This section seeks the pressure at which Ti2TaNbCo8 (R3m) attains a lattice parameter c of 23.077 Å, to within 0.010 Å, using PBE as implemented in SIESTA 5.4.2. Calculations are available only at 0, 2.5, 5 and 7.5 GPa, so the answer can be given only in terms of these settings.

The first run, at 0 GPa, gives 23.163 Å.

The value obtained so far is too high, and since pressure usually shortens the lattice parameters, the next run was placed at 5 GPa, which gave 23.007 Å.

A linear estimate based on the last two runs puts the target near 2.8 GPa. Since the closest setting available is 2.5 GPa, the run is made there, with a result of 23.080 Å.

The result is thus within the tolerance, which concludes the search after three runs.